Using PBEsol in Quantum ESPRESSO, we search for the share of In replaced by Al at which the formation energy of GaIn3O6 (R3) equals −2.4220 eV/atom, give or take 0.0600 eV/atom. Calculations are available only at 0, 33.3, 66.7 and 100 %, so the answer has to be one of these settings.

The first run, at 33.3 %, gives −2.0050 eV/atom. Too high so far. Since one run alone does not show which way to go, a second one follows at 66.7 %, yielding −2.4055 eV/atom. This is within the tolerance, so the search ends here.